We want to find the share of Ir replaced by Ag at which Mn3IrN (Pm-3m) has a maximum atomic spin moment of 1.95 μB, give or take 0.06 μB. To get there, we run LDA in SIESTA 5.4.2. All structures had already been relaxed with PBE before these calculations. Keep in mind that the choices are 0, 33.3, 66.7 and 100 %. We can't do a run at any other setting.

The first run, at 100 %, gives 3.18 μB. Too high on the first try, and that was at the end of the range, so there is nothing further in that direction. We go to 33.3 %, which comes out at 2.77 μB. That moved us toward the target but not all the way, so we push on to 0 %. It gives 1.98 μB. So 0 % is the answer, with 1.98 μB. That took three runs.